At which biaxial strain in the (010) plane does the volume per atom of GaIn3Te2Se2 (F222) reach 29.960 Å³, within 0.060 Å³? We answer this with MACE-MPA-0 calculations in MACE 0.3.16. The search is limited to the settings -1.5, -0.75, 0, +0.75 and +1.5 %.

Starting at -0.75 %, the calculation gives 30.234 Å³. The current result is too high, and stretching a crystal usually gives it more volume. The next run therefore uses -1.5 % and yields 29.947 Å³. With the result inside the tolerance around the target of 29.960 Å³, the search finishes after two runs.